The aim is to find, among 15 crystals of space group Amm2, one whose effective hole mass equals 1.42 mₑ within 0.05 mₑ. Candidates are calculated one at a time with PBEsol, using VASP.

Earlier calculations provide the minimum direct gap of each candidate, listed as follows.

```
candidate,minimum direct gap (eV)
Ca2TaBiO6,3.40
Ca8Bi3AsO2,1.14
Ca2TiSnO6,3.52
Sr2HfPbO6,1.36
Ca8Bi3SbO2,1.05
Zr3SnO8,3.10
VPb2BiO6,1.25
Na5LiS6,1.65
Cd2SeSO8,2.45
Ca8Bi3PO2,1.15
HfTi3O8,3.00
KLaZr2O6,3.46
Al3BP4,0.91
Mg3CdS4,2.47
YGa3N4,1.43
```

Earlier results for crystals of space group Amm2 link a larger minimum direct gap to a larger effective hole mass in most cases, and the candidates are chosen accordingly. YGa3N4 is calculated first and gives an effective hole mass of 1.32 mₑ. Since the result falls short of the target, the next candidate has a larger minimum direct gap. This is Na5LiS6 (1.65 eV), which gives 0.91 mₑ. Contrary to the rule of thumb, Na5LiS6 moved the result away from the target. The minimum direct gap thus does not determine the outcome alone, and the search goes on. Being below the target, the result calls for a larger minimum direct gap. The next candidate, Mg3CdS4 at 2.47 eV, gives 0.78 mₑ. With Mg3CdS4, the result departs further from the target, contrary to expectation. Factors other than the minimum direct gap therefore matter, and we continue. Since the result falls short of the target, the next candidate has a larger minimum direct gap. This is Ca2TiSnO6 (3.52 eV), which gives 1.48 mₑ. A straight line through the two most recent results meets the target at a minimum direct gap near 3.43 eV. The nearest remaining candidate, KLaZr2O6 with 3.46 eV, gives 1.39 mₑ. KLaZr2O6 gives 1.39 mₑ, which meets the target, and the search ends.